## The maximum zone-centre phonon frequency without LO shift of crystals that contain titanium and the selection of a candidate

We looked for a crystal with a maximum zone-centre phonon frequency without LO shift of 339 cm⁻¹, within 20 cm⁻¹, among 14 crystals that contain titanium. Each candidate was calculated in turn with PET-MAD-S 1.6 in UPET.

The bulk modulus of each candidate was known from earlier calculations and is listed in the following table.

| candidate | structure | bulk modulus (GPa) |
|---|---|---|
| TiTaMo2 | P2/m | 160.32 |
| TiV2Si6 | C222 | 160.65 |
| Ti3Mo3C2N4 | P3m1 | 284.70 |
| Ti2VCN2 | I4/mmm | 253.60 |
| Ti2VGe6 | C222 | 117.38 |
| Ti2NbAl9 | C2/m | 105.70 |
| TiTa2W2C5 | I4/mmm | 293.15 |
| ZrTi3Si4 | Cc | 135.60 |
| TiAl5Ru6 | Cmmm | 198.50 |
| ZrTi2MoC4 | P2/m | 253.56 |
| Ti3MoN2 | Imm2 | 205.67 |
| TiTaVSi6 | P2 | 157.60 |
| TiMoCN | P3m1 | 267.15 |
| TiVZn6 | P4/mmm | 107.06 |

Earlier results for crystals that contain titanium had shown that those with a higher bulk modulus mostly had a higher maximum zone-centre phonon frequency without LO shift, and this guided the choice. The first candidate was TiV2Si6, whose maximum zone-centre phonon frequency without LO shift came out at 421 cm⁻¹. Too high a value led to ZrTi3Si4, whose bulk modulus of 135.60 GPa was lower. The calculation gave 469 cm⁻¹. The result for ZrTi3Si4 moved away from the target, against the rule of thumb, so the bulk modulus was not all that counted. The search went on. Since the result was too high, the search moved to Ti2NbAl9, a crystal with a lower bulk modulus of 105.70 GPa. Its value was 349 cm⁻¹. It was thus the crystal that had been looked for, with a result matching the target of 339 cm⁻¹.